The question is at which pressure the volume per atom of Ti3GeC2 (P6_3/mmc) reaches 12.090 Å³, within 0.010 Å³. Calculations with r2SCAN in the unnamed code answer it. Calculations are available only at 0, 1.5, 3 and 4.5 GPa, so the answer must be chosen from these settings.

At 0 GPa, the starting point, the result is 12.271 Å³. It is known that pressure lowers the volume per atom. The present value is too high, so the search moves to 3 GPa and obtains 12.083 Å³. The target of 12.090 Å³ is thereby reached within the tolerance, after two runs in total.